I am looking for a crystal among 9 crystals of two elements whose maximum zone-centre phonon frequency without LO shift is 407.66 cm⁻¹, give or take 7.00 cm⁻¹. Each candidate is calculated separately with r2SCAN+rVV10 in the unnamed plane-wave code.

From earlier calculations I already have the volume per atom of every candidate. They are listed here.

```
candidate  structure  volume per atom (Å³)
BN             P-6m2                   8.8
PtS2          P6_3mc                  19.3
VS2           P6_3mc                  17.8
GeSe            Pnma                  23.8
MoS2          P6_3mc                  17.8
PbS        rock salt                  26.2
WS2           P6_3mc                  18.0
ZrS2          P6_3mc                  23.1
SnS2          P6_3mc                  23.1
```

Earlier results for crystals of two elements show that those with a larger volume per atom mostly have a lower maximum zone-centre phonon frequency without LO shift. This relation guides the choice among the candidates. The first candidate is PtS2, with a maximum zone-centre phonon frequency without LO shift of 346.30 cm⁻¹. Below the target, so next comes WS2, whose volume per atom is smaller at 18.0 Å³. It gives 386.67 cm⁻¹. The value lies below the target, which points to a smaller volume per atom. The next candidate is VS2, with 17.8 Å³, and it yields 405.91 cm⁻¹. This crystal meets the criterion, so I stopped after three runs.